Searching crystals that contain lithium for a given band gap

Among 8 crystals that contain lithium, one is sought whose band gap is 2.22 eV, within 0.10 eV. Each candidate is calculated in turn, using PBEsol in the unnamed code.

The table below lists the mean atomic mass of each candidate. These values are already known.

```
candidate      structure  mean atomic mass (u)
Li2AlGaO4           C2/m                    22
LiSbO3               R-3                    35
LiHf4CuS8          F-43m                    74
Ba2SrCaLi4Bi4       C2/m                   106
Li2In5Ag          I4/mmm                    87
Li2MnN2            P-3m1                    19
Li2CdGeS4         Pmn2_1                    41
Li3Bi              Fm-3m                    57
```

Earlier results for crystals that contain lithium show that those with a higher mean atomic mass mostly have a smaller band gap. This guides the choice.

The search begins with Li2In5Ag, which gives 0.00 eV. Since this is too low, Li2CdGeS4 is chosen next. Its mean atomic mass, 41 u, is lower. It gives 2.28 eV. The value is close enough to 2.22 eV. This crystal is therefore the answer.